## ZnGeP2 (chalcopyrite): finding the biaxial strain in the plane normal to [001] that gives the wanted volume per atom

The question here is which biaxial strain in the plane normal to [001] gives ZnGeP2 (chalcopyrite) a volume per atom of 19.99 Å³, within 0.03 Å³. I calculated it with PBEsol in the unnamed code. I have 0, +0.75, +1.5 and +3 % to choose from when setting up runs, and nothing in between.

I started at 0 %, which gives 19.69 Å³. The result so far is too low. Since stretching a crystal usually gives it more volume, I moved to +0.75 %, which gives 19.85 Å³. Drawing a straight line through the last two results puts the target near +1.41 %. So next is +1.5 %, giving 20.00 Å³. This meets the target of 19.99 Å³ within the tolerance, and I stopped after three runs.